Selecting among crystals that contain gallium by minimum direct gap

Calculations with LDA in Quantum ESPRESSO 7.5 determine the minimum direct gap of 11 crystals that contain gallium, one at a time, until one comes to 3.5 eV, within 0.1 eV. Below is the volume per atom of each candidate, taken from earlier calculations.

```
candidate	volume per atom (Å³)
Al2GaN3 (Cmc2_1)	10.53
Ga4AsP3 (R3m)	20.18
Ba2ScGaO4F2 (I4/mmm)	13.05
Al3GaSb4 (Pm)	28.19
AlGa4InN6 (Cm)	11.55
NaGaO2 (R-3m)	11.82
GaAl3N4 (Pm)	10.47
Ba2NbGaO6 (P4/mmm)	12.83
GaAlSb2 (P3m1)	27.99
AlGa2P3 (P3m1)	19.73
GaIn2P3 (P3m1)	22.97
```

For crystals that contain gallium, earlier results link the volume per atom to the minimum direct gap: where the volume per atom is larger, the minimum direct gap is mostly smaller. The choice of candidates follows this.

1. First, NaGaO2 is calculated: 1.5 eV.
2. Since the value is below the target, Al2GaN3 is chosen for its smaller volume per atom of 10.53 Å³. Its result is 3.6 eV.

This crystal satisfies the target, and no further candidates are needed.